## Al2Ru (Fddd): uniaxial stress against strain along [010] under uniaxial stress

We search for the strain along [010] under uniaxial stress that brings the uniaxial stress of Al2Ru (Fddd) to -2.57 GPa. The tolerance is 0.50 GPa. All runs use r2SCAN in the unnamed plane-wave code. We can run at -1.5, -0.75, +0.75 and +1.5 %. No other settings are possible.

The first run, at +1.5 %, gives 4.48 GPa.

The current value is too high. The next setting follows from physics, because more stretching needs more tensile stress. We choose -0.75 %. It yields -2.47 GPa. This is within the tolerance of the target, -2.57 GPa. The search ends here, after two runs.